The question is at what pressure the change in volume per atom of O (C2/m) equals -11.17 %, give or take 0.50 %. Each run is an r2SCAN+D3(BJ) calculation in VASP. Only a fixed set of settings can be run here: 1.5, 3, 4.5 and 6 GPa.

At 1.5 GPa, the result is -6.93 %. We started at the end of the range, and the result came out too high. That leaves settings on one side only. Next is 4.5 GPa, which gives -14.29 %. A linear estimate from the last two points puts the target near 3.2 GPa. We run the closest available setting, 3 GPa, and get -11.19 %. This meets the target, and we stop.

All runs described above, in the order they were made:

| pressure (GPa) | change in volume (%) |
|---|---|
| 1.5 | -6.93 |
| 4.5 | -14.29 |
| 3 | -11.19 |